Using VASP with rev-vdW-DF2, we search for the pressure giving ScInAsCl (R3m) a minimum optical phonon frequency of 44.48 cm⁻¹, within 0.40 cm⁻¹. We can run at 0, 2, 4 and 8 GPa only.

A first run at 2 GPa returns 43.61 cm⁻¹. Too low so far. To find the right direction, a second run at 8 GPa is made, giving 35.87 cm⁻¹.

That step went the wrong way, so the next run is at 0 GPa, on the other side. It gives 45.71 cm⁻¹. Closest to 44.48 cm⁻¹ is 2 GPa, with 43.61 cm⁻¹, but it still lies outside the tolerance, as does its neighbour in the pair 0 GPa and 2 GPa. The target lies between their results. Drawing a straight line between them, it would be met at about 1.2 GPa.

All runs, in the sequence in which they were carried out, are collected here.

| pressure (GPa) | min. optical phonon at Γ (cm⁻¹) |
|---|---|
| 2 | 43.61 |
| 8 | 35.87 |
| 0 | 45.71 |